We searched 8 beryllium-doped crystals that contain arsenic for a substitution energy of 0.418 eV (tolerance 0.020 eV), calculating one candidate after another with PET-OMat-S in UPET. The distance to the site's neighbours of each candidate is already known from earlier calculations:

```
candidate   crystal structure                      defect  mean distance to neighbours (Å)
Ga3As2P                  P3m1  Be-doped, cell of 24 atoms                           2.2607
AlGaIn2As4                I-4  Be-doped, cell of 32 atoms                           2.3078
Ga2InAs3                 Pmm2  Be-doped, cell of 24 atoms                           2.3184
Ga6SbAs5                 P31m  Be-doped, cell of 36 atoms                           2.3327
Ga3In2AsN4                 P1  Be-doped, cell of 30 atoms                           1.8191
Ga7Sb3As3P                 P1  Be-doped, cell of 28 atoms                           2.3682
Al4In2As5P               P3m1  Be-doped, cell of 36 atoms                           2.6248
Ga2SbAs                 P-4m2  Be-doped, cell of 32 atoms                           2.3957
```

The choice is guided by earlier results for beryllium-doped crystals that contain arsenic: in these, a larger distance to the site's neighbours usually comes with a higher substitution energy. We began with Be-doped Ga6SbAs5, which gives 0.380 eV. That is too low, so next is a crystal with a larger distance to the site's neighbours: Be-doped Ga7Sb3As3P, at 2.3682 Å. It gives 0.376 eV. Be-doped Ga7Sb3As3P does not follow the rule of thumb: its result lies further from the target, so the distance to the site's neighbours alone is not enough. We continued. Since the value falls short, we chose Be-doped Ga2SbAs, with a larger distance to the site's neighbours of 2.3957 Å, and obtained 0.419 eV. This meets the target of 0.418 eV, so it is the crystal in question.